# Matching a required volume per atom among crystals that contain molybdenum

One at a time, candidates from 14 crystals that contain molybdenum are calculated with MACE-MPA-0 in MACE 0.3.16 until one shows a volume per atom of 9.4 Å³, within 0.2 Å³.

The search can draw on the mean atomic mass of each candidate, already known and given in the table below.

```
candidate,structure,mean atomic mass (u)
CaLa2MoO6,R-3,50.98
Hf4Mo2BN,P-3m1,116.33
NiMo2,I4/mcm,83.53
ZrCu6Mo,Pmm2,71.06
MoN,wurtzite,54.98
WMo3,P4/mmm,117.92
VW2Mo3C6,P3m1,64.88
NbMo7,C2/m,95.57
CoMo,Pmma,77.44
Ba2TiMoS6,P-3m1,61.08
TaNbMo2P4,Pmm2,73.71
AgMo3,Pm-3n,98.93
Ta3Co7Mo3,R3m,95.63
CrMo2N3,Cmc2_1,47.65
```

The choice of candidates rests on earlier results for crystals that contain molybdenum: in these, a higher mean atomic mass usually comes with a larger volume per atom.

The search starts with NbMo7, which gives 16.0 Å³. To bring the value down, a crystal with a lower mean atomic mass is needed. CaLa2MoO6, with 50.98 u, gives 14.6 Å³. Since the value is too high, CrMo2N3 is chosen next for its lower mean atomic mass of 47.65 u. It yields 9.5 Å³. The value matches 9.4 Å³ within the tolerance, so this is the crystal sought.